# Screening crystals that contain magnesium for a specified formation energy

Which of 8 crystals that contain magnesium has a formation energy of -0.44 eV/atom, within 0.04 eV/atom? We calculate the formation energy with SevenNet-l3i5+D3(BJ) in SevenNet, one candidate at a time. Earlier calculations give the mean nearest-neighbour distance of each candidate, as the following table lists.

| candidate | mean nearest-neighbour distance (Å) |
|---|---|
| Mg2GeSnO6 (Cc) | 1.8787 |
| MgGaInO4 (R3m) | 1.9959 |
| Li2MgNb2O7 (I4/mmm) | 2.0315 |
| Mg2TiSiO6 (R3) | 1.8630 |
| MgGeO3 (Cmcm) | 1.9399 |
| MgIn2Te4 (I-4) | 2.8075 |
| MgSn5O6 (Pmm2) | 2.1483 |
| MgZnSi2O6 (Pmc2_1) | 1.8397 |

The choice of candidates draws on earlier results for crystals that contain magnesium: within this group, a higher formation energy mostly accompanies a larger mean nearest-neighbour distance. For MgGaInO4, our first candidate, the calculation yields -2.08 eV/atom. Too low a value calls for a larger mean nearest-neighbour distance. With 2.8075 Å, MgIn2Te4 fits, and its calculation yields -0.44 eV/atom. This is the crystal the search looks for, and the search ends after two runs.